Here it is shown how the biaxial strain in the (0001) plane can be found at which the Fermi velocity of MnTe (NiAs type) equals 3.119 ×10⁵ m/s to within 0.006 ×10⁵ m/s. Each run is a calculation with PBEsol in GPAW 26.7.0. Calculations can be run only at the following settings: -1.5, -1, -0.5 and 0 %.

First, the calculation is run at -1.5 %, giving 3.078 ×10⁵ m/s. The first run was made at an end of the range, and the value obtained was too low. Only the settings on one side therefore remain, so -1 % is tried next. It gives 3.118 ×10⁵ m/s. This meets the target: at -1 %, a value of 3.118 ×10⁵ m/s is obtained.